### Setting the volume per atom of Ni3PtSi2Ge2 (Pm) by varying the biaxial strain in the (100) plane

Using UPET 0.3.1 with PET-OMat-S, runs at several settings were made to find the biaxial strain in the (100) plane at which the volume per atom of Ni3PtSi2Ge2 (Pm) is 14.17 Å³, within 0.02 Å³. Only the settings 0, +1.2, +2.4 and +3.6 % were available for the runs.

Starting at 0 %, the calculation returns 13.75 Å³. It is known that stretching a crystal usually gives it more volume. As the current value was too low, this pointed towards +1.2 %, and that run returned 13.87 Å³.

A straight line through the last two runs reaches the target at about +4.2 %, so the next run was made at the nearest available setting, +3.6 %, which gives 14.16 Å³. This value is sufficiently close to the target, and so no further runs were needed.